A target change in volume per atom among boron-doped crystals that contain nitrogen

Which of 11 boron-doped crystals that contain nitrogen has a change in volume per atom of 1.2 %, within 0.1 %? The change in volume per atom is calculated with PBEsol in Quantum ESPRESSO 7.5, one candidate at a time. Known values of the distance to the site's neighbours, from earlier calculations, are listed for each candidate below.

| candidate | crystal structure | defect | mean distance to neighbours (Å) |
|---|---|---|---|
| Ti2TaWN4 | P3m1 | B-doped, cell of 32 atoms | 2.1901 |
| AlN | rock salt | B-doped, cell of 32 atoms | 1.9264 |
| Si2GeN4 | Pm | B-doped, cell of 28 atoms | 1.6100 |
| Zr4C3N | R-3m | B-doped, cell of 32 atoms | 2.3558 |
| ZrN | rock salt | B-doped, cell of 54 atoms | 2.2959 |
| CrN | I4/mmm | B-doped, cell of 32 atoms | 2.0242 |
| ZrHfN2 | P4/mmm | B-doped, cell of 32 atoms | 2.2779 |
| ZrNbCN | P4/mmm | B-doped, +3.6% biaxial strain in the (001) plane, cell of 32 atoms | 2.3114 |
| TaNbCN | P3m1 | B-doped, cell of 36 atoms | 2.2502 |
| SiGe5N8 | Pm | B-doped, cell of 28 atoms | 1.6046 |
| Hf2Nb2PC2N | I4/mmm | B-doped, cell of 32 atoms | 2.2373 |

Previous results for boron-doped crystals that contain nitrogen suggest a link: a larger distance to the site's neighbours mostly comes with a larger change in volume per atom. The choice of candidates follows this. The search starts with B-doped Ti2TaWN4, which gives 1.0 %. Since the value is too low, B-doped Hf2Nb2PC2N is chosen next for its larger distance to the site's neighbours, 2.2373 Å. It gives 1.1 %. That settles it: this is the crystal that was looked for.